## AlGa3O6 (Cm): biaxial strain in the (001) plane required for a specified minimum direct gap

The task is to find the biaxial strain in the (001) plane at which the minimum direct gap of AlGa3O6 (Cm) reaches 2.78 eV, within 0.02 eV. Each run is an optB88-vdW calculation in CP2K. The crystal structures were relaxed beforehand with a different method, PBEsol. The workflow accepts -0.75, 0, +0.75 and +1.5 % as settings and no others.

The first run, at +1.5 %, gives 2.54 eV. With the first run at an end of the range and its value too low, only one direction is left to explore. The workflow continues with +0.75 %: 2.65 eV.

The linear estimate from the last two runs is about −0.14 %. The run at 0 %, the closest available setting, gives 2.74 eV. The last step was in the right direction but short of the target. The run at −0.75 % yields 2.83 eV. Between −0.75 % and 0 % the result passes the target of 2.78 eV, but both values stay outside the tolerance and no further setting is available. The best result is 2.74 eV, at 0 %. A straight line through the two results reaches the target at about −0.33 %.